Among 15 crystals of three elements, which one reaches a minimum direct gap of 5.97 eV, to within 0.20 eV? Candidates are calculated one by one with PBE0@PBE in GPAW. The crystal structures had been relaxed with r2SCAN before these calculations. Here is the mean atomic mass of each candidate, known beforehand.

| candidate | mean atomic mass (u) |
|---|---|
| Al2SbP (R3m) | 51.7 |
| ZrHfO4 (Cmmm) | 55.6 |
| TaTlS3 (Pnma) | 96.3 |
| Sr3P2O8 (R-3m) | 34.8 |
| HfSnS4 (Imma) | 70.9 |
| Ge2SnO6 (C222) | 40.0 |
| CsPbBr3 (cubic perovskite) | 116.0 |
| KHgS (C2/m) | 90.6 |
| NaNbO3 (R3c) | 32.8 |
| Mg3Hf2O7 (Cmc2_1) | 45.2 |
| Si3Ge5Sn2 (Imm2) | 68.5 |
| AlIn2P3 (P3m1) | 58.3 |
| Na3YCl6 (P2_1/c) | 37.1 |
| ZnSiN2 (Pna2_1) | 30.4 |
| K4CdP2 (R-3m) | 47.2 |

For crystals of three elements, those whose mean atomic mass is higher have mostly had a minimum direct gap that is smaller, according to earlier results. That guides which candidate comes next. The calculation for Al2SbP, the first candidate, gives 1.75 eV. Since the value is too low, a lower mean atomic mass is needed. ZnSiN2 has 30.4 u and gives 5.91 eV. The search ends with ZnSiN2, which gives 5.91 eV, close enough to 5.97 eV, after two runs.